The aim was to find which of 12 crystals of space group P2_1/c had a volume per atom of 9.0 Å³, within 0.7 Å³. The volume per atom was calculated for one candidate at a time with PBE+D3(BJ) in VASP. The mean atomic mass of every candidate was already known and is listed below.

```
candidate  mean atomic mass (u)
CuTe2Br                    99.7
SbAsO3                     48.9
SiS2                       30.7
ZrSe2                      83.1
As2Se3                     77.4
ScH3O3                     13.7
Au3F8                      67.5
CuTe2Cl                    88.5
P2Te3                      88.9
InH3O3                     23.7
CuIrAs2I2                 109.9
ZrS2                       51.8
```

In earlier results for crystals of space group P2_1/c, those with a higher mean atomic mass mostly also had a larger volume per atom, and this trend guided the search.

1. The first candidate was Au3F8, with a volume per atom of 15.3 Å³.
2. The result was above the target, and the next candidate was chosen with a lower mean atomic mass. This was SiS2 (30.7 u), which gave 22.3 Å³.
3. For SiS2, the value moved the wrong way despite the rule of thumb, which showed that the mean atomic mass was not the only factor. The search was continued. To bring the value down, a lower mean atomic mass was needed. ScH3O3, with a mean atomic mass of 13.7 u, came next and gave 9.0 Å³.

The search ended here, since this crystal was the one being looked for.